I search 9 crystals that contain bismuth for a band gap of 0.66 eV ± 0.09 eV, calculating one candidate after another with r2SCAN+D4 in VASP. For each candidate, the mean nearest-neighbour distance is already known from earlier calculations:

```
candidate	mean nearest-neighbour distance (Å)
BiSbTe2Se (R3m)	3.0162
BiSBr (Pnma)	2.7475
Bi2SeSCl2 (Pmc2_1)	2.7620
RbBi2 (cubic Laves)	3.5905
Bi3Se4 (R-3m)	2.9035
InAu2Bi3 (P4/mmm)	3.1632
CsBi2 (cubic Laves)	3.6434
BiSbTe2S (R3m)	2.9280
BiBr (C2/m)	2.9415
```

Earlier results for crystals that contain bismuth show that those with a larger mean nearest-neighbour distance mostly have a smaller band gap. I use this to guide the choice.

1. First, Bi3Se4: 0.00 eV.
2. Since the value falls short, I move to a smaller mean nearest-neighbour distance and choose BiSBr (2.7475 Å). The result is 2.30 eV.
3. Above the target, so the next candidate should have a larger mean nearest-neighbour distance. Bi2SeSCl2, at 2.7620 Å, gives 2.13 eV.

After three runs, I find no untried candidate with a mean nearest-neighbour distance between 2.7620 Å and 2.9035 Å, which is the range where the results so far and the search rule place the wanted crystal. The closest result was that of Bi3Se4, at 0.00 eV.